### Finding the strain along [0001] under uniaxial stress at which Li3Ag3AsP (P3m1) reaches a target volume per atom

We sought the strain along [0001] under uniaxial stress at which the volume per atom of Li3Ag3AsP (P3m1) reaches 16.40 Å³, within 0.01 Å³, using PBEsol calculations in the unnamed plane-wave code. Runs can be carried out only at -0.5, 0, +0.5 and +1 %, with no intermediate settings.

At 0 %, the initial run returns 16.29 Å³. With the current value too low, the choice of the next setting follows from the fact that stretching a crystal usually gives it more volume. Accordingly, +0.5 % is calculated next and yields 16.34 Å³. From a straight line through the last two points, the target should lie at roughly +1.10 %. The run at +1 %, the nearest setting available, yields 16.40 Å³. The value is within the tolerance, which ends the search.